To identify a crystal with a surface energy of 0.6 J/m² (tolerance 0.1 J/m²) among 12 films with (10-10) faces, PBE calculations were run in the unnamed code for one candidate at a time.

Earlier calculations had given the mean nearest-neighbour distance of every candidate. These values are collected in the following table.

```
candidate            crystal structure    film  mean nearest-neighbour distance (Å)
PtSb2(10-10)                     P-3m1  10.4 Å                                 2.65
LaCuO2(10-10)                     R-3m   6.7 Å                                 1.89
AlW2N(10-10)                  P6_3/mmc   7.4 Å                                 2.25
In6SbAs2P3(10-10)                 P31m   6.5 Å                                 2.60
HfAl2(10-10)                  P6_3/mmc  13.6 Å                                 2.74
PtSn3Te8(10-10)                  P-3m1   7.4 Å                                 2.85
VMoN2(10-10)                  P6_3/mmc  12.1 Å                                 2.07
NiAu(10-10)                       R-3m   4.1 Å                                 2.51
BaCu(10-10)                   P6_3/mmc  11.6 Å                                 2.86
SnPb2Te2Se(10-10)                P-3m1   3.9 Å                                 2.94
TaCo2(10-10)                  P6_3/mmc   8.3 Å                                 2.44
Ti3Ta3Cu2Ru4(10-10)              P-3m1  11.4 Å                                 2.59
```

The choice was guided by earlier results for films with (10-10) faces, in which a larger mean nearest-neighbour distance mostly went with a lower surface energy.

The first candidate was SnPb2Te2Se(10-10), for which the surface energy came out as 0.4 J/m².

The value was below the target. A crystal with a smaller mean nearest-neighbour distance, BaCu(10-10) at 2.86 Å, was calculated next and yielded 0.6 J/m².

This crystal met the requirement, and the search ended after two runs.